**Selection among crystals of four elements by transverse speed of sound**

The task is to find, among 16 crystals of four elements, one with a transverse speed of sound within 0.100 km/s of 1.641 km/s. Each candidate requires a separate PET-MAD-S 1.6 calculation in UPET 0.3.1. Known mean atomic mass of the candidates:

\begin{tabular}{lr}
\hline
candidate & mean atomic mass (u) \\
\hline
VInS2O2 (Cmmm) & 43.65 \\
TaNbAsP (Pc) & 94.94 \\
CaHfZnIr (F-43m) & 119.04 \\
Cd2PbSe2S (P-3m1) & 103.67 \\
Al4In2PN5 (P3m1) & 36.55 \\
Nb6Si2CN3 (Amm2) & 55.64 \\
AlGa2Au3Te6 (Cm) & 126.91 \\
Ba2VInO6 (P4/mmm) & 53.64 \\
Ga2In3As2P3 (Cm) & 72.67 \\
AlIn4As2P3 (R3m) & 72.90 \\
RbKCd2F6 (Fm-3m) & 46.34 \\
Mg3Pb5SeS7 (R3m) & 88.27 \\
ScAlGaN3 (Imm2) & 30.61 \\
Ga4InAs4N (R3m) & 70.74 \\
Al2CuAgS4 (I-4) & 44.20 \\
Zr3HfCN3 (R3m) & 63.27 \\
\hline
\end{tabular}

In earlier results for crystals of four elements, the transverse speed of sound mostly falls as the mean atomic mass rises: a higher mean atomic mass goes with a lower transverse speed of sound. The candidates are chosen accordingly. The first candidate is AlGa2Au3Te6, with a transverse speed of sound of 1.463 km/s. The value is below the target, which calls for a lower mean atomic mass. CaHfZnIr, at 119.04 u, gives 1.577 km/s. This crystal is the one sought, and the search ends after two runs.